## Searching for a wanted ionisation energy across films with (110) faces

The task is to pick, from 13 films with (110) faces, a crystal whose ionisation energy is 7.0 eV, give or take 0.1 eV. Each candidate is calculated in turn with r2SCAN, using VASP. The atomic positions and cell shapes come from an earlier relaxation with PBEsol. Before we begin, it helps to look at the band gap of each candidate. The values come from earlier calculations and are shown below.

| candidate | crystal structure | film | band gap (eV) |
|---|---|---|---|
| Sn4Pb2Te3Se3(110) | P2/m | 11.3 Å | 0.374 |
| NaLiCl2(110) | P4/mmm | 13.4 Å | 6.223 |
| YScN2(110) | P4/mmm | 4.7 Å | 0.755 |
| Zr3W2O10(110) | – | 7 Å, W at the surface | 0.792 |
| Sb2AsS2(110) | C2/m | 14.7 Å | 0.432 |
| InAs(110) | zinc blende | 12.9 Å | 0.910 |
| SiC(110) | zinc blende | 9.2 Å, H-capped | 2.406 |
| GaCuTe2(110) | I-42d | 6.4 Å | 0.396 |
| GaBi(110) | zinc blende | 9.0 Å | 0.217 |
| Zn2SO(110) | P4/mmm | 9.5 Å | 1.072 |
| GeSn(110) | zinc blende | 4.3 Å, H-capped | 1.823 |
| Pb2TeS(110) | P4/mmm | 9.4 Å | 0.402 |
| MgS(110) | rock salt | 20.1 Å | 2.335 |

Let us use what is already known about films with (110) faces. For these crystals, earlier results show that a larger band gap mostly comes with a higher ionisation energy, and this helps us decide which candidate to try.

1. To begin, we calculate SiC(110) and obtain an ionisation energy of 5.3 eV.
2. Too low. So the next pick has a larger band gap. NaLiCl2(110), with 6.223 eV, gives 7.0 eV.

This matches the target of 7.0 eV, so this crystal is the one we were looking for. The search took two runs.